To find a crystal among 8 crystals of space group P6/mmm that contain silver with a net spin moment per atom of 0.72 μB, within 0.02 μB, the candidates were calculated one by one with PBEsol, using VASP.

Before the search, the mean nearest-neighbour distance of every candidate was available from earlier work, and these values were tabulated as follows.

```
candidate	mean nearest-neighbour distance (Å)
EuCo3Ag2	2.62
LaMn2Ag3	2.79
GdAg3Si2	2.70
EuAg2Au3	2.85
LuCo3Ag2	2.57
AgRu3Si2	2.52
EuAg5	2.85
TmCo3Ag2	2.59
```

Earlier results for crystals of space group P6/mmm that contain silver showed that those with a larger mean nearest-neighbour distance mostly had a larger net spin moment per atom, and this guided the choice of candidates.

1. The calculation for AgRu3Si2, the first candidate, gave 0.32 μB.
2. The result was too low. A candidate with a larger mean nearest-neighbour distance was therefore chosen, EuCo3Ag2 at 2.62 Å, and it gave 1.83 μB.
3. Based on a linear estimate from the last two results, the target corresponded to a mean nearest-neighbour distance of about 2.55 Å. Next came LuCo3Ag2, the nearest remaining candidate (2.57 Å), which gave 0.68 μB.
4. From the last two results, a straight line suggested a mean nearest-neighbour distance of about 2.57 Å. Among those left, TmCo3Ag2 was nearest at 2.59 Å, and its result was 0.72 μB.

This was the crystal that had been sought, and the search ended there.